# Matching of a target effective electron mass within a set of crystals of space group R3

An effective electron mass of 0.61 mₑ, within 0.05 mₑ, is sought among 11 crystals of space group R3. For this purpose, the candidates are calculated individually with VASP at the PBE level. Values of minimum direct gap from earlier calculations are given below for all candidates.

```json
[
  {"candidate": "HfCd2GeO6", "minimum direct gap (eV)": 2.0},
  {"candidate": "Sc5AlN6", "minimum direct gap (eV)": 1.8},
  {"candidate": "LuGaIn2O6", "minimum direct gap (eV)": 2.1},
  {"candidate": "La5AlO9", "minimum direct gap (eV)": 3.9},
  {"candidate": "Li2WSnS6", "minimum direct gap (eV)": 0.6},
  {"candidate": "Y2Sc3GaN6", "minimum direct gap (eV)": 2.0},
  {"candidate": "Sc2AlN3", "minimum direct gap (eV)": 2.3},
  {"candidate": "Ga3In3WO12", "minimum direct gap (eV)": 2.1},
  {"candidate": "LaSc2AlO6", "minimum direct gap (eV)": 4.3},
  {"candidate": "Al6SbAs4P", "minimum direct gap (eV)": 1.4},
  {"candidate": "CaSc2SnO6", "minimum direct gap (eV)": 3.5}
]
```

In earlier results for crystals of space group R3, the minimum direct gap and the effective electron mass mostly increase together. This relation, limited to crystals of space group R3, served as a guide in the search.

1. The search is started with LaSc2AlO6, which gives 1.37 mₑ.
2. Since the value is too high, the search moves to a smaller minimum direct gap. For CaSc2SnO6, with 3.5 eV, 0.58 mₑ is obtained.

This crystal is thus the one sought, and no further candidates were calculated. In total, two runs were made.